Among 11 crystals of space group Pmmm that contain germanium, we look for one with a lattice parameter a of 3.74 Å, within 0.02 Å. We calculate candidates one by one with PBEsol in Quantum ESPRESSO.

Below we list the mean atomic mass of the candidates, known beforehand.

| candidate | mean atomic mass (u) |
|---|---|
| ZrTi2NbGe4 | 71.3 |
| Ti2SiGe | 49.1 |
| Ti3TaSi2Ge2 | 65.7 |
| Zr2SiGe | 70.8 |
| Ge3SnTe4 | 105.9 |
| Hf2SiGe | 114.4 |
| TiTaGe2 | 93.5 |
| Ti3VSi2Ge2 | 49.5 |
| SiGe2SnO8 | 35.0 |
| TiNbSiGe | 60.4 |
| Ti3NbSi2Ge2 | 54.7 |

Among crystals of space group Pmmm that contain germanium, a higher mean atomic mass mostly goes with a larger lattice parameter a, according to earlier results. This guides our next pick. For Ti3TaSi2Ge2, our first candidate, the lattice parameter a is 3.61 Å. Since the value lies below the target, we move to a higher mean atomic mass and take ZrTi2NbGe4, at 71.3 u. It yields 3.73 Å. So this is the crystal we want. The search takes two runs in total.